At which biaxial strain in the (0001) plane does the in-plane stress of AlMo3C2 (P6_3/mmc) reach 4.88 GPa, within 0.90 GPa? Calculations with r2SCAN in the unnamed plane-wave code should answer this. Keep in mind that runs are restricted to -2.4, -1.2, +1.2 and +2.4 %.

We start at -1.2 % and get -4.30 GPa. We are too low at the moment. Since more stretching needs more tensile stress, +2.4 % is the sensible next step. It comes out at 8.35 GPa. Going by a straight line through the last two results, the target should be near +1.4 %. At +1.2 %, the nearest setting, we get 4.51 GPa. Close enough to the target of 4.88 GPa. The search ends after three runs.